At what pressure does the density of SiC (zinc blende) come to 3.43 g/cm³, within 0.01 g/cm³? This is answered by calculations with PBEsol, carried out in ABINIT 10.8.3. The data set contains runs for 0, 5, 10 and 15 GPa, and for no other settings.

The first setting tried is 5 GPa, and the result is 3.30 g/cm³.

Because pressure raises the density, a value that is too low tells us which side to search next. The next setting is 15 GPa, with a result of 3.43 g/cm³. This meets the target of 3.43 g/cm³ within the tolerance. The search took two runs in total.